Here the goal is a density of 8.91 g/cm³ for AuPtGe7Sn (P1), within 0.02 g/cm³, and the setting to vary is biaxial strain in the (001) plane. All runs use PET-MAD-S 1.6 in UPET. Settings other than -4.5, -3, -1.5 and 0 % could not be run, so only those values are covered.

I began at 0 % and got 8.79 g/cm³.

So far the result is too low, and stretching a crystal usually lowers its density. That points to -1.5 %, and running it gave 8.92 g/cm³. With that, the target is met within tolerance and no further runs are needed.